Searching crystals of space group P-42m for a target elastic constant C33

The aim is an elastic constant C33 of 116 GPa (within 3 GPa) among 8 crystals of space group P-42m. LDA calculations in CP2K treat one candidate at a time.

Previously calculated values of the formation energy for all candidates are collected in the table that follows.

```
candidate   formation energy (eV/atom)
ZnAl2Te4                         -0.46
Ga2InSbN4                        -0.10
Al4Bi2SbAs                       -0.14
Si5GeSn2                          0.11
Al2HgTe4                         -0.38
CaCdHg6S8                        -0.53
In4SbAsP2                        -0.16
Ga4SbAsP2                        -0.28
```

Guided by earlier results for crystals of space group P-42m, in which a higher formation energy mostly accompanies a higher elastic constant C33, the search picks candidates accordingly.

1. The first candidate, Al2HgTe4, gives an elastic constant C33 of 51 GPa.
2. Next is Ga2InSbN4, whose formation energy of -0.10 eV/atom is higher. Its result is 216 GPa.
3. Linear estimation from the latest pair suggests a formation energy near -0.27 eV/atom, so Ga4SbAsP2 (-0.28 eV/atom) is next, yielding 120 GPa.

Combining the completed calculations with the search criterion places the formation energy of the sought crystal between -0.38 eV/atom and -0.28 eV/atom. None of the untested candidates lies within this window. Among the crystals computed so far, Ga4SbAsP2 came closest, with 120 GPa.